For Ti (hcp), the share of Ti replaced by Sc is sought that brings the shear modulus to 35.87 GPa, within 0.50 GPa, using PBEsol calculations in VASP 6.6.1. Calculations are available only at 0, 50, 87.5 and 100 %.

The search starts at 50 %, which gives 38.35 GPa.

One run cannot show the direction for a value above the target. A run at 87.5 % is added and gives 36.02 GPa. That result meets the target of 35.87 GPa within the tolerance. The search stops after two runs.